To answer at which pressure the lattice parameter a of AlInAs2 (P-3m1) reaches 4.006 Å within 0.004 Å, runs with rVV10 in Quantum ESPRESSO are carried out. Within this work, runs are possible at 0, 1, 2 and 3 GPa and at no other settings.

Starting at 0 GPa, the calculation gives 4.035 Å. It is known that pressure usually shortens the lattice parameters. With the present value too high, the next run therefore uses 2 GPa, which yields 3.981 Å. According to a linear estimate from the last two runs, the target lies near 1.1 GPa. The closest available setting, 1 GPa, gives 4.008 Å. Since this result is close enough to the target of 4.006 Å, the search ends.